**Reaching a target minimum direct gap in H4SeC7 (Pbca) by adjusting the pressure**

For H4SeC7 (Pbca), the aim is a minimum direct gap of 2.262 eV, within 0.020 eV. The pressure is varied, and each setting is calculated with rVV10 in VASP. Runs can be carried out at 0, 1, 2 and 4 GPa, and at no other setting.

The search begins at 4 GPa, which yields 1.987 eV.

The first run used an extreme setting, and its value was too low. Only settings on one side therefore remain. The next run uses 1 GPa. It gives 2.257 eV. With this value the target is reached within the tolerance. The search is complete.